At which biaxial strain in the (100) plane does the volume per atom of HfTa3C4 (C2/m) reach 11.344 Å³, within 0.030 Å³? Calculations with r2SCAN in VASP are used to answer this question. Calculations are available only at the following settings: -2, -1, 0, +1 and +2 %.

The first run, at 0 %, gives 11.416 Å³.
It is well established that stretching a crystal usually gives it more volume. As the current result was too high, the setting -1 % was the sensible next choice, and it returned 11.260 Å³.
The target of 11.344 Å³ lies between the results for -1 % and 0 %, two settings that sit next to each other, and both fall outside the tolerance. The better of them is 0 %, with 11.416 Å³. Were a setting between them available, linear interpolation indicates it would lie near -0.5 %.